Task: find the pressure at which the density of Rb2SnBr6 (Fm-3m) reaches 4.73 g/cm³, within 0.04 g/cm³. Calculations use PBEsol in Quantum ESPRESSO. The available settings are limited to 0, 1, 2, 3 and 4 GPa, and no runs are possible in between.

Starting at 0 GPa, the result is 4.26 g/cm³.

The result so far is too low, and pressure raises the density. On that basis the search continues with 2 GPa, which returns 4.73 g/cm³. This is within tolerance of the target, and the search ends.